Problem: find the biaxial strain in the (001) plane at which the density of Ni2SiGe (P2_1) reaches 7.625 g/cm³ within 0.007 g/cm³. The density is calculated with PBEsol in VASP 6.6.1. Calculations are available only at the following settings: -2, -1, 0, +1 and +2 %.

Run 1: at 0 %, result 7.592 g/cm³. Present result: too low. Relevant relation: stretching a crystal usually lowers its density. Next setting: -2 %. Result at -2 %: 7.645 g/cm³. A straight line through the two most recent runs puts the target at roughly -1.2 %. The next run uses -1 %, the closest possible setting, and yields 7.624 g/cm³. The tolerance is met, and no further runs are needed. The search took three runs.